Candidates among films that contain indium for a required ionisation energy

For 12 films that contain indium, the ionisation energy is computed one by one with PBE using VASP 6.6.1, until a value of 4.84 eV within 0.05 eV is found. Values of the band gap are available for all candidates from earlier calculations. They are set out in the following table.

| candidate | crystal structure | film | band gap (eV) |
|---|---|---|---|
| Sc4AlInN6(010) | Cmmm | 20.2 Å | 0.4 |
| ScInO3(10-10) | P6_3/mmc | 9.0 Å | 1.4 |
| ScInCu2O4(11-20) | P-3m1 | 8.3 Å | 0.5 |
| AlInBi2(11-20) | R-3m | 4.3 Å | 0.2 |
| AlGaIn2As4(010) | Cm | 4.2 Å | 1.7 |
| In4SbAs3(11-20) | P3m1 | 11.1 Å | 0.6 |
| GaIn2AsP2(100) | Imm2 | 8.3 Å | 1.2 |
| AlIn4As5(11-20) | R3m | 8.6 Å | 0.9 |
| Al2Ga2InAs2P3(010) | Cm | 6.0 Å | 0.5 |
| In2SbP(11-20) | R3m | 6.7 Å | 0.4 |
| Al2GaIn2P5(11-20) | R3m | 8.0 Å | 1.4 |
| InAlSb2(11-20) | R3m | 4.5 Å | 1.2 |

In earlier results for films that contain indium, the band gap and the ionisation energy mostly rise together: a larger band gap is accompanied by a higher ionisation energy. The choice of candidates follows this trend. For ScInCu2O4(11-20), the first candidate, an ionisation energy of 4.45 eV is calculated. Since the result is too low, a larger band gap is required. The candidate In4SbAs3(11-20) (0.6 eV) gives 4.82 eV. The search is ended here, since this crystal is the one sought. It was found after two runs.